At which pressure does the mean nearest-neighbour distance of Na2O (antifluorite) come to 2.35 Å, within 0.01 Å? Calculations with r2SCAN, run in GPAW, are used to find out. Calculations are available only at 0, 2.5, 5 and 7.5 GPa.

The initial calculation, at 0 GPa, returns 2.39 Å. At this stage the result is too high. It is known that pressure usually brings the atoms closer together, so the search moved to 5 GPa, which gave 2.33 Å. A straight line through the last two runs reaches the target at about 3.3 GPa. The nearest available setting is 2.5 GPa, which gives 2.35 Å. This lies within the tolerance, so the search ends here.